A crystal with a maximum zone-centre phonon frequency without LO shift of 385 cm⁻¹, within 20 cm⁻¹, was searched for among 10 crystals of space group Cmmm. To this end, the maximum zone-centre phonon frequency without LO shift was computed with the unnamed code, using PBE, for one candidate at a time.

For each candidate, the volume per atom obtained in earlier calculations is summarized in the table below.

```
candidate    volume per atom (Å³)
Li7Pb2                      18.72
Ge3PbO8                     10.91
TiNb                        17.59
ZrTi3S8                     20.73
LaZnNiSi                    19.10
TiNbO4                      11.34
La2AlGa3Ni2                 20.11
CoNiF4                      11.75
CuBiF4                      16.17
Ba4MgZr5O15                 14.83
```

Candidates were selected with the help of earlier results for crystals of space group Cmmm, which show that a larger volume per atom mostly coincides with a lower maximum zone-centre phonon frequency without LO shift.

The search was started with Li7Pb2, giving 356 cm⁻¹. A crystal with a smaller volume per atom was required, since the result was too low. For TiNb, with 17.59 Å³, the calculation yielded 172 cm⁻¹. The result for TiNb moved away from the target, contrary to the rule of thumb, which indicates that the volume per atom is not the only factor. The search was nevertheless continued. As the value was too low, Ba4MgZr5O15 was taken next because of its smaller volume per atom of 14.83 Å³. A value of 814 cm⁻¹ was obtained. Fitting a straight line to the last two results pointed to a volume per atom of about 16.67 Å³. Next was CuBiF4, with 16.17 Å³, the nearest available. Result: 384 cm⁻¹. This crystal matches the target of 385 cm⁻¹ within the tolerance and was accordingly taken as the result of the search.